Crystals that contain magnesium: screening by minimum direct gap

Target: a minimum direct gap of 3.77 eV ± 0.10 eV, sought among 15 crystals that contain magnesium. Each candidate is a separate PBE calculation in SIESTA 5.4.2.

Earlier calculations give the following values of formation energy for the candidates:

| candidate | structure | formation energy (eV/atom) |
|---|---|---|
| Ba3MgP2O | P4/mmm | −1.347 |
| CaMgCl4 | P4/mmm | −2.123 |
| Mg3ScGaO6 | R3m | −2.699 |
| Mg3Te2Se | P6_3mc | −0.990 |
| Mg2Zn2Te3Se | Fmm2 | −0.685 |
| Mg2BeO3 | Imm2 | −2.552 |
| Mg2HfSnO6 | I4/m | −2.305 |
| MgZn2CdO4 | Pm | −1.631 |
| Sr2Li2Mg2O5 | P-3m1 | −2.410 |
| Mg2ZnN2 | I4/mmm | −0.609 |
| MgBeO2 | P3m1 | −2.517 |
| Mg2TeS | P3m1 | −1.098 |
| MgTi2ZnO6 | Cm | −2.705 |
| Mg3AlGaO6 | R3m | −2.460 |
| MgZnGe2O4 | P3m1 | −1.366 |

Earlier work on crystals that contain magnesium suggests that their formation energies and minimum direct gaps mostly move in opposite directions, a higher formation energy going with a smaller minimum direct gap. That guided the selection here.

1. Mg3Te2Se is calculated first and gives 2.00 eV.
2. To bring the value up, a candidate with a lower formation energy is needed. Mg2HfSnO6, whose formation energy is −2.305 eV/atom, gives 2.10 eV.
3. With the result too low, the next choice is MgTi2ZnO6, which has a lower formation energy (−2.705 eV/atom). The calculation gives 3.74 eV.

The search ends with this crystal, whose result is within the tolerance.